We have 9 crystals that contain aluminium and want one whose band gap is 0.96 eV, give or take 0.08 eV. The band gap is calculated with WC in SIESTA 5.4.2, one candidate at a time. For the geometry, we relied on structures relaxed earlier with r2SCAN.

The table gives the known mean atomic mass of each candidate.

\begin{tabular}{lrr}
\hline
candidate & structure & mean atomic mass (u) \\
\hline
Ti3TaAl2N2 & P3m1 & 51 \\
AlCuO2 & P6\_3/mmc & 31 \\
Sr4TaNbAl2O12 & I4/mmm & 44 \\
TiAl2W5 & P-4m2 & 128 \\
Al3GaIn2As3P3 & Cm & 58 \\
Al5Ag3 & P4/mmm & 57 \\
AlGa2InSb4 & Cm & 96 \\
BaAlBO3F2 & P-62c & 33 \\
Ta2AlCN2 & Pm & 71 \\
\hline
\end{tabular}

In earlier results for crystals that contain aluminium, those with a higher mean atomic mass have tended to show a smaller band gap, and we use that to choose the next candidate.

We began with Al5Ag3, whose band gap comes out at 0.00 eV.

The result is below the target, so the next pick has a lower mean atomic mass. That is Sr4TaNbAl2O12, with 44 u, and it gives 0.65 eV.

From the last two points, a straight line suggests a mean atomic mass of about 38 u. We picked BaAlBO3F2, the closest remaining candidate at 33 u, and got 6.36 eV.

We are stopping the search at this point. Based on what we have computed and on the rule we followed, the wanted mean atomic mass lies somewhere between 33 u and 44 u. None of the candidates still untried sits in that interval. For the record, Sr4TaNbAl2O12's value of 0.65 eV was the closest we got.